Calculations with PBEsol in VASP 6.6.1 are used to track down the pressure at which the minimum direct gap of ZnCd2SeS2 (P3m1) comes to 0.597 eV, allowing a margin of 0.005 eV. Runs are available at 0, 1.5, 3, 4.5 and 6 GPa and at no other settings.

At 1.5 GPa, the opening run comes out at 0.611 eV. The result lies above the target. To find out which way to go, a second run is made at 4.5 GPa, and it gives 0.651 eV. On a linear estimate, the target lies at about 0.5 GPa. The nearest setting that can be used is 0 GPa, and it gives 0.586 eV. In the end no setting hits the mark. The neighbouring settings 0 GPa and 1.5 GPa give results that bracket the target of 0.597 eV, yet neither falls within the tolerance. The closer of the two is 0 GPa, at 0.586 eV, and a straight line between the two results would reach the target at roughly 0.7 GPa.